The question is what biaxial strain in the (010) plane brings the density of TaMnB2 (Amm2) to 11.11 g/cm³, give or take 0.02 g/cm³. It is settled by PBEsol calculations in the unnamed code. The choice is restricted to -0.75, 0, +0.75 and +1.5 %.

The search begins at 0 %, which gives 11.00 g/cm³.

The value so far is too low. Since stretching a crystal usually lowers its density, the next setting is -0.75 %, on the side this points to. It gives 11.11 g/cm³. The result is within the tolerance. The search is complete after two runs.